For WTe2 (single layer), we look for the biaxial strain in its plane that gives a work function of 4.542 eV, accepting a deviation of 0.010 eV. The runs are done with VASP at the PBEsol level. In this protocol, the allowed settings are fixed to -1.6, -0.8, 0, +0.8 and +1.6 %. Intermediate settings cannot be run.

Run 1 is made at 0 %. Result: 4.432 eV. The value is below the target. A single run does not show the direction, so we try +1.6 % next and obtain 4.536 eV. Since this value is within the tolerance, we stop here, after two runs.